We search 10 crystals that contain ruthenium for a density of 5.0 g/cm³, with a tolerance of 0.1 g/cm³. Candidates are calculated one by one using PBE in the unnamed code.

Below, the candidates are listed with their known mean atomic mass.

```
candidate         mean atomic mass (u)
TaRuO4 (Cmmm)                    57.67
RuWN (I-4m2)                     99.64
Ni4RuSi10 (Immm)                 41.11
Ni3Ru (R-3m)                     69.29
HfRuPb2O6 (P4mm)                 79.00
AlRuBi2O6 (I4/m)                 64.20
BaSrRuPbO6 (I-4)                 62.92
NbCr2RuN2 (P4mm)                 54.33
TaIr2RuO8 (Cmm2)                 66.20
Al3Ru4Ge (Im-3m)                 69.73
```

For crystals that contain ruthenium, earlier results link a higher mean atomic mass to a higher density in most cases. The choice of candidates follows this rule. For TaIr2RuO8, the first candidate, the calculation gives 9.8 g/cm³. Since the value is above the target, the next choice is NbCr2RuN2, whose mean atomic mass is lower at 54.33 u. The result is 8.2 g/cm³. The result exceeds the target. We pick a crystal with a lower mean atomic mass, Ni4RuSi10 at 41.11 u, and obtain 5.0 g/cm³. This crystal meets the target of 5.0 g/cm³, and the search stops here.